Goal: the pressure at which the volume per atom of Ni3Cu3Sn2 (R-3m) reaches 12.6 Å³, within 0.1 Å³. Calculations with MACE-MPA-0 in MACE 0.3.16 answer this. Calculations can be run at 0, 4, 8 and 16 GPa and at no other settings.

At 0 GPa, the first run gives 13.6 Å³. So far the result is too high, and pressure lowers the volume per atom. The search therefore moves to 4 GPa, giving 13.2 Å³. A straight line through the last two results meets the target at about 10.0 GPa, so we run at the nearest available setting, 8 GPa, and get 12.9 Å³. The last step moved toward the target without reaching it. At 16 GPa, further on, the result is 12.4 Å³. Neither 8 GPa nor 16 GPa, adjacent among the available settings, comes within tolerance of the target, although 12.6 Å³ lies between their results. The nearer one is 16 GPa (12.4 Å³). Interpolating linearly, the target would be reached at about 12.8 GPa.

The table lists every run above in the order it was made.

| pressure (GPa) | volume per atom (Å³) |
|---|---|
| 0 | 13.6 |
| 4 | 13.2 |
| 8 | 12.9 |
| 16 | 12.4 |